### Exercise: the volume per atom of AlCoAg2 (P4/mmm) as a function of the pressure

Suppose we need AlCoAg2 (P4/mmm) with a volume per atom of 13.90 Å³, within 0.03 Å³. Which pressure achieves this? Calculations with PBEsol in the unnamed code will tell. Calculations are available only at the following settings: 0, 2, 4 and 6 GPa.

Starting at 6 GPa, the calculation yields 13.73 Å³.

Physics tells us that pressure lowers the volume per atom. With the current value too low, the search moves to 4 GPa, which gives 13.89 Å³.

Here the result meets the target within the tolerance, and the search is complete after two runs.